# Finding the biaxial strain in the (10-10) plane that gives ZnTe (P6_422) the band gap I want

Which biaxial strain in the (10-10) plane brings the band gap of ZnTe (P6_422) to 0.449 eV, within 0.005 eV, can be answered with PBEsol calculations in VASP, and that is what was done here. Runs are only possible at -3, -2, -1 and 0 %, so the answer has to come from one of those settings.

The first run, at -3 %, gives 0.360 eV. The first run used the setting at the very end of the range, and its result was too low, so the search continued with the settings on the only side left, beginning with -1 %. It gave 0.434 eV. Continuing in the same direction to 0 %, since the previous step did not go far enough, gives 0.451 eV. That falls within the tolerance, so no further runs are needed. If the value is to be 0.449 eV exactly, interpolation between the runs gives about -0.12 %.